Question: at which uniaxial strain along z does the energy above the undeformed crystal of CdS (wurtzite) reach 6.5 meV/atom, within 0.3 meV/atom? Answered by calculations with PBE in the unnamed code. Available settings for the runs: -3, -2.4, -1.8 and -0.6 %. No other values can be run.

Initial setting -0.6 %. Result: 0.2 meV/atom. So far the value is too low. The next run uses -2.4 %, chosen because the energy rises as the crystal is deformed further. It gives 4.0 meV/atom.

Same direction, further: run at -3 %, giving 6.3 meV/atom. That meets the target 6.5 meV/atom within tolerance. Search stopped after three runs.

For reference, the full sequence of runs is tabulated below.

| strain (%) | energy above the undeformed crystal (meV/atom) |
|---|---|
| -0.6 | 0.2 |
| -2.4 | 4.0 |
| -3 | 6.3 |